Dependence of the density of AlInAsP (P3m1) on biaxial strain in the (0001) plane

Calculations with PBE in VASP 6.6.1 were used to establish at which biaxial strain in the (0001) plane the density of AlInAsP (P3m1) comes to 4.238 g/cm³, with a tolerance of 0.008 g/cm³. Only the settings -2.4, -1.6, -0.8 and 0 % can be used for the runs.

At 0 %, the first calculation yielded 4.134 g/cm³.

As the result is too low and stretching a crystal usually lowers its density, the search was moved accordingly. With −1.6 %, 4.236 g/cm³ was obtained.

This is within the tolerance of the target, and the search was ended after two runs.